Target: ionisation energy of 7.7 eV, tolerance 0.2 eV, among 13 films with (010) faces. Ionisation energy is computed per candidate, using r2SCAN in VASP. For each candidate, mean nearest-neighbour distance is already known from earlier calculations:

```
candidate       crystal structure    film  mean nearest-neighbour distance (Å)
In3Sb2As(010)                Imm2  20.3 Å                                2.713
Sn2Pb3S5(010)                C2/m  11.7 Å                                2.627
KCSN(010)                    Pbcm  16.4 Å                                1.720
TiO2(010)                    Pbca   4.6 Å                                1.826
InI(010)                     Cmcm  18.6 Å                                3.212
InAlN2(010)                Pna2_1  13.3 Å                                1.924
AlGa2As2P(010)               Imm2  17.8 Å                                2.389
LiBO2(010)                 P2_1/c   4.4 Å                                1.399
Sc3AlN4(010)                 C2/m   7.7 Å                                2.040
AlIn2As2P(010)               Imm2   6.2 Å                                2.520
Al5GaSb6(010)                  Cm   6.6 Å                                2.666
Cu2SiSeS2(010)               Imm2  16.5 Å                                2.188
LuScAlN3(010)                Imm2   4.5 Å                                2.104
```

The choice follows a trend seen before in films with (010) faces. A larger mean nearest-neighbour distance there mostly means a lower ionisation energy.

Starting with AlGa2As2P(010), the ionisation energy comes out as 5.4 eV. The result is below target, so KCSN(010), with a smaller mean nearest-neighbour distance of 1.720 Å, is next. It gives 6.2 eV. Result too low. Next candidate LiBO2(010), mean nearest-neighbour distance 1.399 Å, smaller than before. Result 7.8 eV. This crystal is the one the search was looking for.